At what strain along [001] under uniaxial stress does the uniaxial stress of ZrNbCN (P4mm) come to 11.561 GPa, within 2.000 GPa? This is settled by calculations with the unnamed plane-wave code using PBE. Because runs can be performed only at -3, -1.5, +1.5 and +3 %, the discussion that follows is confined to these settings.

The opening run is made at +1.5 % and returns 7.195 GPa.

The result so far was too low, and since more stretching needs more tensile stress, the next run used +3 %, which gave 12.554 GPa. This value is within the tolerance of the target, so no further runs were needed, and the search was complete after two runs.